Tuning of HfTi3AlN3 (P-6m2) toward a target transverse strain by means of the strain along [11-20] under uniaxial stress

Calculations with PBEsol, performed in VASP, are used to find the strain along [11-20] under uniaxial stress that brings the transverse strain of HfTi3AlN3 (P-6m2) to 0.373 % within 0.050 %. Runs can be carried out at -2, -1, +1 and +2 % and at no other settings.

The first calculation, at -1 %, gives 0.223 %. Because a crystal that is stretched in one direction usually shrinks across it, and the current value is too low, the search was moved to -2 %. There, 0.454 % was obtained. The results for -2 % and -1 %, two adjacent settings, lie on either side of 0.373 %, and both lie outside the tolerance. -2 % gives the closest value, 0.454 %. A linear estimate between the two results places the target at about -1.6 %.